For ZrO2 (P4_2/nmc), the minimum direct gap is to be brought to 3.542 eV, within 0.040 eV, by choice of biaxial strain in the (001) plane. Each run is a calculation with optB88-vdW in SIESTA 5.4.2. The calculations are restricted to the settings 0, +1.2, +2.4 and +3.6 %.

The search begins at 0 %, where the value is 4.003 eV.

The first run used a setting at one end of the range, and its value was too high. Only settings on one side remain, so the next run uses +2.4 %. It gives 3.544 eV. The deviation from the target 3.542 eV is within the tolerance. The search ends here.